Picking a crystal by its Young's modulus from crystals of four elements

One of 11 crystals of four elements is wanted whose Young's modulus is 50.8 GPa within 6.0 GPa. The Young's modulus comes from SG4 runs in VASP, one crystal per run. Previous calculations provide the volume per atom for each candidate, shown in the table.

\begin{tabular}{lrr}
\hline
candidate & structure & volume per atom (Å³) \\
\hline
Mg2AlGa3O8 & R-3m & 10.19 \\
AlTlAsP & R3m & 24.70 \\
Al4GaAs3N2 & I-4m2 & 17.03 \\
Ga3CuP2S2 & P-4m2 & 19.10 \\
InCdAsTe & R3m & 31.01 \\
Al4GaAs3P2 & I-4m2 & 21.70 \\
Ba2ZrTiO6 & Fm-3m & 13.50 \\
Ga3CuP2Te2 & P-4m2 & 23.11 \\
InCu2BSe4 & I-4 & 20.09 \\
MgAlGaO4 & Imma & 9.96 \\
Mg2Al3GaO8 & R-3m & 9.72 \\
\hline
\end{tabular}

Guide for the choice: in earlier results for crystals of four elements, the Young's modulus was mostly lower where the volume per atom was larger.

The first candidate is AlTlAsP, with a Young's modulus of 79.8 GPa. Since that is too high, InCdAsTe, with a larger volume per atom of 31.01 Å³, is next. Result: 48.7 GPa. The crystal fits the target 50.8 GPa. The search is finished.